Among 13 crystals that contain niobium, a crystal with a Young's modulus of 77.64 GPa, within 4.00 GPa, was sought. Candidates were calculated one after another with SevenNet-0 in SevenNet.

Values of the volume per atom, taken from earlier calculations, were available for all candidates and are listed below.

<table>
<tr><th>candidate</th><th>structure</th><th>volume per atom (Å³)</th></tr>
<tr><td>Nb4Co7Ge6</td><td>Im-3m</td><td>13.5</td></tr>
<tr><td>TiNbCo4</td><td>Pmma</td><td>12.5</td></tr>
<tr><td>TaNbO4</td><td>Cmmm</td><td>12.1</td></tr>
<tr><td>Ba2NbBiO6</td><td>P4/mmm</td><td>16.3</td></tr>
<tr><td>HfTi2NbO8</td><td>C222</td><td>12.9</td></tr>
<tr><td>TaNbAg2O6</td><td>C2</td><td>16.8</td></tr>
<tr><td>Ca2TiNbO6</td><td>P4/mmm</td><td>12.6</td></tr>
<tr><td>Zr2HfNbO8</td><td>Cm</td><td>14.4</td></tr>
<tr><td>TiNb2Co8Mo</td><td>P3m1</td><td>12.5</td></tr>
<tr><td>NbW4MoSi8Ge4</td><td>Amm2</td><td>14.5</td></tr>
<tr><td>LaY5Nb2O14</td><td>C2/m</td><td>13.7</td></tr>
<tr><td>NbW2Si6</td><td>Fmmm</td><td>14.2</td></tr>
<tr><td>Nb4NiSn</td><td>P4/mcc</td><td>17.8</td></tr>
</table>

Among crystals that contain niobium, a larger volume per atom had mostly gone with a lower Young's modulus in earlier results, and the candidates were chosen accordingly.

The first candidate was TiNb2Co8Mo, with a Young's modulus of 135.05 GPa.

The value lay above the target. NbW4MoSi8Ge4, with a larger volume per atom of 14.5 Å³, was calculated next and gave 155.96 GPa.

The result for NbW4MoSi8Ge4 moved away from the target, against the rule of thumb, so the volume per atom was not all that counted. The search went on. A result that high called for a larger volume per atom. The next candidate, Nb4NiSn, with a volume per atom of 17.8 Å³, gave 80.24 GPa.

This crystal was the one sought, and no further candidates were examined.